At which share of Sc replaced by Al does the band gap of Sc3InN4 (Pmmm) reach 1.241 eV, within 0.080 eV? This was determined with r2SCAN calculations in the unnamed plane-wave code. At 0, 33.3, 66.7 and 100 %, and at no other setting, runs could be performed.

The first run, at 100 %, gives 3.314 eV.

The first run was made at one end of the available range, and its result was too high. Only settings on one side of it therefore remain, and the next run uses 33.3 %, which gives 1.279 eV.

That is close enough to 1.241 eV, and the search concludes after two runs.